Effect of pressure on the mean nearest-neighbour distance of InSiPb (P6_3/mmc)

The pressure at which InSiPb (P6_3/mmc) attains a mean nearest-neighbour distance of 3.0322 Å, within 0.0020 Å, is sought through calculations with r2SCAN in VASP. The computed data cover only the settings 0, 0.5, 1 and 1.5 GPa.

The first run, at 1.5 GPa, gives 3.0276 Å. The result is too low, and because pressure usually brings the atoms closer together, the correction points toward 0.5 GPa. The run there gives 3.0459 Å. The runs at 0.5 GPa and 1.5 GPa enclose the target, and 1 GPa, lying between them, gives 3.0366 Å. No available setting reaches the target of 3.0322 Å. The neighbouring settings 1 GPa and 1.5 GPa give results on either side of it, but neither lies within the tolerance. The closest is 1 GPa, with 3.0366 Å, and a straight line between the two results reaches the target at about 1.24 GPa.